The question addressed here is which of 8 crystals of two elements reaches a longitudinal speed of sound of 4.22 km/s, allowing a deviation of 0.06 km/s. Candidates were calculated singly with r2SCAN in the unnamed code.

For each candidate, the volume per atom has already been calculated. These values are collected below.

| candidate | volume per atom (Å³) |
|---|---|
| SiGe5 (P-3m1) | 22.30 |
| GeSe (rock salt) | 22.18 |
| NiSi2 (fluorite) | 13.00 |
| Nb2W3 (R-3m) | 16.64 |
| GeTe (rock salt) | 26.66 |
| MgTe (NiAs type) | 26.32 |
| GeS (rock salt) | 19.63 |
| CdS (P6_3mc) | 25.39 |

Among crystals of two elements, a larger volume per atom has in earlier results mostly gone together with a lower longitudinal speed of sound, and the search makes use of this.

For Nb2W3, the first candidate, the calculated longitudinal speed of sound is 5.15 km/s.

The value lies above the target. GeSe, whose volume per atom is larger at 22.18 Å³, is therefore calculated next and gives 4.74 km/s.

To lower the result, a candidate with a larger volume per atom is needed. CdS, at 25.39 Å³, gives 4.20 km/s.

This crystal meets the target within the tolerance and is the one sought.